Finding a crystal with a wanted density among crystals that contain oxygen

The aim is to find, among 10 crystals that contain oxygen, a crystal whose density is 9.548 g/cm³ within 0.100 g/cm³. Each candidate is calculated in turn with PET-OMat-S in UPET 0.3.1. The table gives the mean atomic mass, already known, for every candidate.

| candidate | structure | mean atomic mass (u) |
|---|---|---|
| MnNi6O8 | Fm-3m | 35.67 |
| Mg4TeO7 | F-43m | 28.07 |
| Hf2FeCuO6 | R3 | 57.24 |
| TaNbAl2O8 | Cm | 37.98 |
| BaHfNiO4 | I4mm | 62.64 |
| TaAlPb2O6 | Pmm2 | 71.83 |
| LaSc2FeO6 | R3 | 38.07 |
| Zn4GaInO7 | P6_3/mmc | 42.93 |
| La2TiGaO6 | P4/mmm | 49.14 |
| ReO3 | P6_322 | 58.55 |

Among crystals that contain oxygen, a higher mean atomic mass mostly goes with a higher density, according to earlier results. The choice of candidate follows this.

1. The search starts with Zn4GaInO7, which gives 5.784 g/cm³.
2. The value falls short, so the next candidate has a higher mean atomic mass: TaAlPb2O6 (71.83 u), giving 9.491 g/cm³.

It is therefore the crystal that was sought, and no further candidates need checking.